Determination of the biaxial strain in the (001) plane at which CoNiW2 (Pmmm) attains a specified density

Calculations with SevenNet-0 in SevenNet are used to establish the biaxial strain in the (001) plane that gives CoNiW2 (Pmmm) a density of 15.061 g/cm³, to within 0.020 g/cm³. No settings other than 0, +0.75, +1.5 and +2.25 % are available for runs.

The search is begun at 0 %, where 15.152 g/cm³ is found. The current value being too high, the next setting is taken on the side indicated by the fact that stretching a crystal usually lowers its density. At +0.75 %, 15.065 g/cm³ is found. Accordingly, +0.75 % is the setting sought, with a value of 15.065 g/cm³.